The question is which of 11 crystals of space group Amm2 that contain oxygen has a density of 7.03 g/cm³, within 0.10 g/cm³. We calculate the density one candidate at a time with PBE in CP2K.

Here is the known mean atomic mass for every candidate.

| candidate | mean atomic mass (u) |
|---|---|
| LaNbGe2O6 | 47.3 |
| CaHf2PbO6 | 70.0 |
| HfTiSn2O6 | 56.0 |
| Sr2ZrHfO6 | 54.1 |
| CaTiO3 | 27.2 |
| LiTaO3 | 47.2 |
| Ca2TiSnO6 | 34.3 |
| NaLaSn2O6 | 49.5 |
| BaTi2PbO6 | 53.6 |
| BaZr3Pb2O9 | 64.6 |
| Zr3HfO8 | 48.3 |

For crystals of space group Amm2 that contain oxygen, earlier results point to a trend: the mean atomic mass and the density mostly rise together. So a higher mean atomic mass suggests a higher density, and we pick accordingly. We start with CaHf2PbO6. Its density is 8.44 g/cm³. Above target, so on to HfTiSn2O6, where the mean atomic mass is lower (56.0 u). It gives 6.71 g/cm³. That is too low, so we move to a crystal with a higher mean atomic mass: BaZr3Pb2O9, at 64.6 u. It gives 7.08 g/cm³. So this is the one, and the search ends here.